# The pressure at which FeCo3Ge (Cmcm) reaches the wanted density

We looked for the pressure that brings the density of FeCo3Ge (Cmcm) to 9.024 g/cm³, with a tolerance of 0.010 g/cm³, using r2SCAN in the unnamed plane-wave code. Our choice was restricted to the settings we could actually run, which were 0, 2, 4 and 6 GPa.

We started at 0 GPa and got 8.847 g/cm³. So far the value is too low. We know that pressure raises the density, so the next step was 2 GPa, which gave 8.938 g/cm³.

A linear estimate based on the last two runs gives about 3.9 GPa. We ran 4 GPa, as close to that as possible, and obtained 9.025 g/cm³. That lies within the tolerance of the target, so no more runs are needed.